## Finding the share of Zn replaced by Cd at which Zn5TeS4 (I-4m2) reaches a target mean nearest-neighbour distance

The mean nearest-neighbour distance of Zn5TeS4 (I-4m2) is to reach 2.41 Å, within 0.01 Å, by a suitable choice of share of Zn replaced by Cd. Calculations with PET-OMat-S in UPET 0.3.1 find it. We may compute the crystal at 0, 40, 60, 80 and 100 % and at no other setting.

Start at 40 %: the result is 2.45 Å. This is too high, and one run cannot show which way to go, so a second run is made at 0 %. It gives 2.40 Å. This is within the tolerance, and the search stops here, after two runs. Between the runs, an interpolation puts exactly 2.41 Å at about 8.0 %.